Suppose we need the band gap of AlGaIn2As4 (Cm) to be 0.473 eV, to within 0.005 eV. At which shear strain between [100] and [010] does that happen? Calculations with GLLB-SC in GPAW 26.7.0 can tell us. These calculations start from structures that had already been relaxed with PBE. Before you choose, check which settings are available. The calculations exist only for 0, +1.5, +3 and +4.5 %.

At +4.5 %, the first run comes out at 0.381 eV. At this point the search has one direction open: the first run used an end setting and its value was too low. So +3 % is next, and it gives 0.429 eV. Using a straight line through the two latest results, the estimate is about +1.6 %. The closest setting we can use is +1.5 %, and it yields 0.471 eV. Since this lies within the tolerance, no further runs are needed.